In this part we want to find the thickness of a film with (110) faces at which the surface energy of CaV2O6 (C2/m) reaches 0.507 J/m², within 0.005 J/m². To answer this we ran calculations with PET-MAD-S 1.6 in UPET 0.3.1. Only the settings 3.5, 6.9, 10.4 and 13.8 Å were possible for the runs.

We started at 13.8 Å and got 0.559 J/m².

The value from the first run, at the extreme setting, was too high. With only one direction left to go, we moved on to 6.9 Å. This run gave 0.510 J/m².

That lies within the tolerance of the target, so no more runs are needed.